### Choosing from crystals that contain bromine by band gap

The target is a band gap of 1.78 eV, within 0.10 eV, among 14 crystals that contain bromine. Each candidate's band gap is calculated in turn with PBE in GPAW.

Earlier calculations already give the formation energy of every candidate. They are listed below.

| candidate | structure | formation energy (eV/atom) |
|---|---|---|
| LaTaP2Br2 | R-3m | -0.5360 |
| Rb2Ge2H5Br | P4/mmm | -0.0452 |
| CuAgIBr | R3m | -0.3398 |
| Cu2BrF | Pmmn | -0.4702 |
| V5P4Br4 | Cm | -0.4841 |
| Cs4TaBiBr12 | P-3m1 | -1.4257 |
| NaCaLaBr6 | P312 | -2.0051 |
| Pd4BiAs2PBr4 | P1 | -0.2051 |
| CsKBr2 | R-3m | -1.8561 |
| Pb2SbBr | P3m1 | -0.3588 |
| K3PBr6 | Fm-3m | -1.1860 |
| CsPbBr2Cl | P4/mmm | -1.4541 |
| CdBiS2Br | C2/m | -0.6058 |
| ZnTl2Br4 | P2_1 | -0.9870 |

Among crystals that contain bromine, a higher formation energy has mostly gone with a smaller band gap in earlier results. That guided the choice here.

First candidate: K3PBr6, giving 2.55 eV. Since the value is too high, the next choice is ZnTl2Br4, whose formation energy is higher at -0.9870 eV/atom. The result is 3.52 eV. Against the rule of thumb, ZnTl2Br4 moved the value away from the target. The formation energy evidently does not decide alone. I continued from there. Since the value is too high, the next choice is Pd4BiAs2PBr4, whose formation energy is higher at -0.2051 eV/atom. The result is 0.00 eV. A linear estimate through the last two results puts the formation energy at about -0.6005 eV/atom. The nearest remaining crystal, CdBiS2Br at -0.6058 eV/atom, gives 1.71 eV. So this crystal is the one that was wanted, and no further candidates need to be checked.